Which biaxial strain in the (010) plane gives ReW2MoS8 (Pmm2) a mean nearest-neighbour distance of 2.3937 Å? A deviation of up to 0.0004 Å is accepted. The mean nearest-neighbour distance is calculated with PBE+D3(BJ) in VASP. The available settings are -0.75, 0, +0.75 and +1.5 %. No others can be computed.

At 0 %, the result is 2.3963 Å.

The result is too high, and stretching a crystal usually moves its atoms apart. So -0.75 % is the next setting. It yields 2.3937 Å.

This is within the tolerance. The search ends.